### Search over biaxial strain in the (100) plane for a specified mean nearest-neighbour distance of HfSnSe2S2 (Pm)

The aim is to establish, by PBE+D3(BJ) calculations in VASP, the biaxial strain in the (100) plane at which the mean nearest-neighbour distance of HfSnSe2S2 (Pm) equals 2.5842 Å to within 0.0009 Å. For this study, calculations are possible at 0, +0.8, +1.6 and +2.4 % and at no other setting.

We began at 0 %, which gives 2.5793 Å. With the current result too low, the search moves to +1.6 %, because stretching a crystal usually moves its atoms apart. The new value is 2.5930 Å. The last two runs, joined by a straight line, point to about +0.57 %. The run at +0.8 %, the nearest available, gives 2.5842 Å. That lies within tolerance, and no further runs are needed.